**Biaxial strain in the (110) plane as a route to a target volume per atom in AlGa2As3 (P-4m2)**

Which biaxial strain in the (110) plane gives AlGa2As3 (P-4m2) a volume per atom of 23.8 Å³, within 0.1 Å³, is determined here by calculations with GFN1-xTB in tblite. Runs could be performed at 0, +1.5, +3 and +4.5 % and at no other settings.

The first run, at 0 %, gives 23.2 Å³. Here the value was too low, and stretching a crystal usually gives it more volume. The next setting chosen on that basis was +1.5 %, giving 23.5 Å³.

By a linear estimate from the last two runs, the target lies at about +3.0 %. At +3 %, the nearest setting available, the value is 23.8 Å³. Since this is within the tolerance of the target value, the search was complete after three runs.